## Pressure required for a target volume per atom in MgS (rock salt)

Target: a volume per atom of 17.4 Å³ for MgS (rock salt), within 0.2 Å³. Variable: pressure. Method: LDA in the unnamed code. Runs are available only at -2, 0, 2.1, 15, 22.5 and 30 GPa.

At 0 GPa the result is 16.9 Å³. The result so far is too low, and pressure lowers the volume per atom. This points to -2 GPa, which gives 17.3 Å³. The result lies within tolerance. Total: two runs.